The task is to find the pressure that brings the volume per atom of Cs2AgBiBr6 (Fm-3m) to 31.14 Å³. A deviation of up to 0.20 Å³ is accepted. We use PBEsol in VASP. The available settings are 0, 1.5, 3 and 4.5 GPa. No others can be used.

We start at 0 GPa. The result is 35.01 Å³. The current result is too high. Because pressure lowers the volume per atom, the search turned to 1.5 GPa, which gave 33.34 Å³.

By a linear estimate from the last two runs, the target lies near 3.5 GPa. The closest setting is 3 GPa. Its result is 32.06 Å³. The last two runs define a straight line. It meets the target near 4.1 GPa. The nearest setting we can use is 4.5 GPa, which gives 31.04 Å³. The result lies within the tolerance. No further runs are needed.